Searching films that contain aluminium for a wanted ionisation energy

The question is which of 13 films that contain aluminium has an ionisation energy of 5.694 eV, within 0.080 eV. It is answered by calculating the ionisation energy of the candidates one by one, with r2SCAN in VASP.

The table below gives the band gap for each candidate, as obtained in earlier calculations.

```
candidate         crystal structure    film  band gap (eV)
AlGa2Sb2As(100)                Imm2   6.4 Å          0.183
AlN(10-10)                 wurtzite  16.3 Å          3.257
Al2GaBi3(010)                  Imm2  13.5 Å          0.310
AlIn2Sb2As(010)                Imm2  13.2 Å          0.796
Al2GaSb2As(010)                Imm2   6.4 Å          0.379
ScAl2InN4(11-20)               P3m1   5.0 Å          1.314
NbAlO4(010)                P2_12_12   4.9 Å          2.946
Al2Si2O7(001)                  C2/c  13.2 Å          5.465
Al2PN(100)                    P-4m2  16.0 Å          1.023
Al2Ga2AsP3(010)                  Cm   7.9 Å          1.577
AlGa2AsP2(11-20)               P3m1   7.9 Å          1.503
Al2InSb3(100)                  Imm2   8.9 Å          1.071
ScAlN2(010)                  Pna2_1  10.3 Å          3.027
```

In earlier results for films that contain aluminium, crystals with a larger band gap mostly showed a higher ionisation energy. Candidates are therefore picked with this trend in mind. First, Al2PN(100) is calculated, and a value of 5.001 eV is found. This result is too low, so a crystal with a larger band gap is chosen next: NbAlO4(010), whose band gap is 2.946 eV. It gives 6.792 eV. If a straight line is drawn through the last two results, the target is expected at a band gap of about 1.767 eV. The closest candidate left is Al2Ga2AsP3(010) (1.577 eV), for which 5.723 eV is obtained. This result lies within the tolerance, and the search among the crystals is stopped here after three runs.